## SiO2 (P3_221): adjusting pressure to reach a set minimum direct gap

To find the pressure at which the minimum direct gap of SiO2 (P3_221) comes to 7.13 eV within 0.03 eV, we ran MS2 calculations in VASP. We did not relax the structures again. They had been relaxed earlier with r2SCAN. Only the settings 0, 4, 8 and 12 GPa were available for the runs.

At 0 GPa, the first calculation gave 6.62 eV. After the first run at the end of the range gave too low a value, the only settings left were on one side of it. We ran 4 GPa next. The result was 6.84 eV. The last two runs, joined by a straight line, pointed to about 9.3 GPa. The next run was at 8 GPa, the nearest available setting, and gave 6.99 eV. Following a straight line through the last two points, the target should be reached near 11.7 GPa. We used 12 GPa, the nearest available setting, and obtained 7.13 eV. This was close enough to 7.13 eV, which ended the search after four runs.